## Finding the share of N replaced by C that gives ZrHf5N6 (C2/m) a target density of states near the Fermi level

Using SIESTA 5.4.2 at the PBEsol level, we searched for the share of N replaced by C giving ZrHf5N6 (C2/m) a density of states near the Fermi level of 0.234 states/eV per atom, within 0.007 states/eV per atom. Calculations can only be run at the following settings: 0, 33.3, 50, 83.3 and 100 %.

We started at 33.3 %, which gives 0.262 states/eV per atom. Too high, but a single run gives no direction, so we added a run at 83.3 %. It gives 0.155 states/eV per atom. The last two points, joined by a straight line, meet the target at about 46 %. We used 50 %, the nearest setting, which gives 0.237 states/eV per atom. This is close enough to 0.234 states/eV per atom, and the search ends after three runs.